We search among 9 crystals that contain indium for one with a minimum direct gap of 1.13 eV within 0.07 eV, computing one candidate at a time with PBEsol in SIESTA.

The table below lists the formation energy of each candidate from earlier calculations.

| candidate | formation energy (eV/atom) |
|---|---|
| AlInO3 (R-3c) | -2.431 |
| Al2In4Sb3As3 (C2) | -0.181 |
| ScInO3 (R3m) | -2.638 |
| KInH2O2 (C2) | -1.151 |
| ZnIn4CdSe8 (C2) | -0.562 |
| GaIn3O6 (Cm) | -1.705 |
| YSc6InN8 (C2/m) | -2.008 |
| Sc6InN7 (R-3m) | -1.997 |
| Y2GaInN4 (P-42m) | -1.004 |

Among crystals that contain indium, a higher formation energy has mostly gone together with a smaller minimum direct gap in earlier results, and the search makes use of this. We begin with ScInO3 and find 2.11 eV. This is too high, so we take a crystal with a higher formation energy next: GaIn3O6, whose formation energy is -1.705 eV/atom. It gives 0.86 eV. From a linear estimate through the last two points, the target lies at a formation energy of about -1.907 eV/atom. Sc6InN7, at -1.997 eV/atom, comes closest and returns 1.09 eV. The value meets the target of 1.13 eV within the tolerance, so this crystal is the one we want.